## Finding the biaxial strain in the (0001) plane that gives ThGa2 (P6/mmm) a chosen Fermi velocity

At what biaxial strain in the (0001) plane does the Fermi velocity of ThGa2 (P6/mmm) come to 4.323 ×10⁵ m/s, within 0.030 ×10⁵ m/s? Calculations with PBEsol in Elk answer this. The available settings are limited to -1.5, -0.75, 0 and +0.75 %.

At 0 %, the first calculation yields 4.532 ×10⁵ m/s.

Since the value is too high and one run shows no direction, we add a run at +0.75 %. It comes out at 4.304 ×10⁵ m/s.

That is within the tolerance, so the search ends here.

If we interpolate between the runs, the value would be exactly 4.323 ×10⁵ m/s at roughly +0.687 %.